### Share of Pd replaced by Ir needed for a chosen mean nearest-neighbour distance in Pd (fcc)

Question: at which share of Pd replaced by Ir does the mean nearest-neighbour distance of Pd (fcc) reach 2.7458 Å, within 0.0020 Å? We answer this with PBE calculations in Quantum ESPRESSO 7.5. Runs are only possible at 0, 25, 50, 75 and 100 %.

Starting point: 25 %. This gives 2.7704 Å. The result lies above the target. A second run at 0 % should show the direction. It gives 2.7891 Å. A straight line through the last two runs reaches the target at about 58 %. The nearest available setting is 50 %, which gives 2.7514 Å. Right direction, too short a step. A run at 75 % gives 2.7469 Å. This matches 2.7458 Å within the tolerance. No further runs are needed.